It was to be found at which biaxial strain in the (111) plane the mean nearest-neighbour distance of RbAlO2 (Fd-3m) comes to 2.1291 Å, within 0.0010 Å. For this, calculations were run with PET-OMAD-S in UPET. The answer has to be looked for among -1.6, -0.8, 0, +0.8 and +1.6 %, since runs are possible at these settings only.

At 0 %, the first run gave 2.1417 Å.

So far the value is too high. The next setting, -1.6 %, was picked on the side indicated by the fact that stretching a crystal usually moves its atoms apart, and it gave 2.1179 Å.

By a linear estimate through the last two runs, about -0.85 % would be needed. At -0.8 %, the nearest setting available, 2.1297 Å was obtained.

This lies within the tolerance, and the search was stopped after three runs.